At which pressure does the lattice parameter a of HC5SIO (P2_1/c) reach 3.7905 Å, within 0.0300 Å? We answer this with r2SCAN+D4 calculations in the unnamed code. We can only run the calculations at 0, 1.5, 3, 4.5 and 6 GPa.

Starting at 0 GPa yields 4.1898 Å. Because pressure usually shortens the lattice parameters, a result that is too high calls for a move toward 3 GPa. That run gives 3.7929 Å. This is within the tolerance, so the search ends.